Among 13 crystals of space group P4/mmm that contain iridium, we look for one whose heat capacity at 300 K comes to 25.5 J/(K·mol of atoms), allowing 0.1 J/(K·mol of atoms) either way. We calculate the heat capacity at 300 K with PBEsol in VASP, one crystal at a time.

Before we start, it helps to look at the known mean atomic mass of each candidate, listed below.

| candidate | mean atomic mass (u) |
|---|---|
| AgIr3 | 171.1 |
| TiZnIr2 | 124.4 |
| ScAlIr2 | 114.1 |
| NiIrSi4 | 60.5 |
| PtIr | 193.7 |
| CuIr | 127.9 |
| Al2CuIr | 77.4 |
| PdIr | 149.3 |
| Al2Ir | 82.1 |
| TaCo2Ir | 122.8 |
| Al3Cu2Ir | 66.7 |
| NbRhIr2 | 145.1 |
| RhIr | 147.6 |

Among crystals of space group P4/mmm that contain iridium, a higher mean atomic mass mostly goes together with a higher heat capacity at 300 K, as earlier results show. This gives us a useful hint for choosing the next candidate.

1. First we take RhIr, for which the heat capacity at 300 K is 24.7 J/(K·mol of atoms).
2. Too low, so next comes PtIr with a higher mean atomic mass of 193.7 u, giving 25.4 J/(K·mol of atoms).

This lies close enough to 25.5 J/(K·mol of atoms), so the search ends with this crystal after two runs.